Which of 14 crystals that contain sulfur has a density of 5.23 g/cm³, within 0.08 g/cm³? We calculate the density with MACE-MPA-0 in MACE, one candidate at a time. Below we list the mean atomic mass of the candidates, known beforehand.

```json
[
  {"candidate": "ZrSn3S8", "structure": "R-3m", "mean atomic mass (u)": 58.7},
  {"candidate": "ScTaPb2S6", "structure": "Fm-3m", "mean atomic mass (u)": 83.3},
  {"candidate": "InAgS2", "structure": "R-3m", "mean atomic mass (u)": 71.7},
  {"candidate": "MgZn3Se2S2", "structure": "Cmm2", "mean atomic mass (u)": 55.3},
  {"candidate": "GaIn3Se3S3", "structure": "P1", "mean atomic mass (u)": 74.7},
  {"candidate": "Ba3CaRu2S9", "structure": "P-3m1", "mean atomic mass (u)": 62.8},
  {"candidate": "Mn5CdS6", "structure": "C2/m", "mean atomic mass (u)": 48.3},
  {"candidate": "Mg2ZnCdS4", "structure": "P4mm", "mean atomic mass (u)": 44.3},
  {"candidate": "GaGeSbS4", "structure": "I-4m2", "mean atomic mass (u)": 56.1},
  {"candidate": "BiSbS3", "structure": "Pmc2_1", "mean atomic mass (u)": 85.4},
  {"candidate": "NaInS2", "structure": "R-3m", "mean atomic mass (u)": 50.5},
  {"candidate": "KRu2S6", "structure": "Fd-3m", "mean atomic mass (u)": 48.2},
  {"candidate": "RbIrS2", "structure": "R-3m", "mean atomic mass (u)": 85.5},
  {"candidate": "ScInCu2S4", "structure": "I-4", "mean atomic mass (u)": 51.9}
]
```

Earlier results on crystals that contain sulfur point to a trend: where the mean atomic mass is higher, the density is mostly higher. This trend guides the choice.

The first candidate is Ba3CaRu2S9. It gives 4.28 g/cm³. Since the value lies below the target, we move to a higher mean atomic mass and take ScTaPb2S6, at 83.3 u. It yields 5.92 g/cm³. Linear estimate: a mean atomic mass of about 74.7 u. Among the remaining crystals, GaIn3Se3S3 (74.7 u) comes nearest, and its result is 5.24 g/cm³. That value matches the target, 5.23 g/cm³, and the search ends after three runs.